Here is how I searched 12 crystals that contain aluminium for a band gap of 2.24 eV, within 0.20 eV. The runs used PBE0@PBE in GPAW 26.7.0, one candidate at a time. I didn't relax the structures with the method used here. They had been relaxed with PBEsol beforehand. These are the known mean atomic masses of the candidates:

```
candidate   structure  mean atomic mass (u)
AlInO3       P6_3/mmc                    38
Al4GaP5            Cm                    33
LaYAl2O6          R-3                    38
AlGaInAs3          Cm                    73
AlInP2         Pmn2_1                    51
Al2GaP3          P3m1                    36
Al3As2P        P6_3mc                    44
LaLuAl2O6        Imm2                    46
AlGa2As3         P3m1                    65
Ga3AlAs4         P3m1                    67
Al3GaAs2P2      P-4m2                    45
AlInP2            R3m                    51
```

For crystals that contain aluminium, earlier results show a clear trend. A higher mean atomic mass usually means a smaller band gap. So I picked candidates with that in mind.

1. Al3As2P came first, with a result of 3.00 eV.
2. Too high. Next was AlInP2 (Pmn2_1), with a higher mean atomic mass of 51 u. The result was 2.72 eV.
3. The last two results, on a straight line, call for a mean atomic mass near 63 u. Among the remaining crystals, AlGa2As3 is closest with 65 u. Its result was 2.20 eV.

This one fits, so I stopped here.